The exercise asked which of 14 films with (100) faces that contain silicon had a work function of 2.9 eV, within 0.1 eV. The work function was calculated with r2SCAN in VASP, one candidate at a time. Each candidate's mean nearest-neighbour distance had been calculated earlier. The values were as follows.

```
candidate        crystal structure    film  mean nearest-neighbour distance (Å)
ZrTiPt2Si2(100)             Pmn2_1   5.8 Å                                2.490
Hf3Si2(100)                 P4/mbm   3.5 Å                                2.622
BaMgSi(100)                 P4/nmm  11.5 Å                                2.938
TiSi(100)                     Pnma  12.9 Å                                2.458
HfNi2Si2(100)               I4/mmm   3.7 Å                                2.308
ZrTiSi3Ge(100)                  C2   4.3 Å                                2.484
Ti2SiGe(100)                Pmn2_1   9.2 Å                                2.494
NiRuSiGe(100)                 P2_1   9.4 Å                                2.388
Si2GeSnC2(100)               I-4m2   5.2 Å                                2.014
NiPdSi2(100)                  P2_1   4.5 Å                                2.380
ZrSiS(100)                  P4/nmm  16.0 Å                                2.577
TiCoSiGe(100)               Pmn2_1   5.7 Å                                2.377
NiSi2P3(100)                  Imm2   5.2 Å                                2.202
Mo2SiC(100)                 Pmn2_1   6.0 Å                                2.089
```

The choice was guided by earlier results for films with (100) faces that contain silicon: among them, a larger mean nearest-neighbour distance mostly came with a smaller work function. The first candidate was ZrTiSi3Ge(100), whose work function came out as 4.0 eV. Since the last result was too high, a candidate with a larger mean nearest-neighbour distance was taken. For Hf3Si2(100) (2.622 Å), 3.8 eV was obtained. The last value exceeded the target, so BaMgSi(100), with its larger mean nearest-neighbour distance of 2.938 Å, was calculated next, giving 2.9 eV. This crystal met the target within the tolerance, and the search ended after three runs.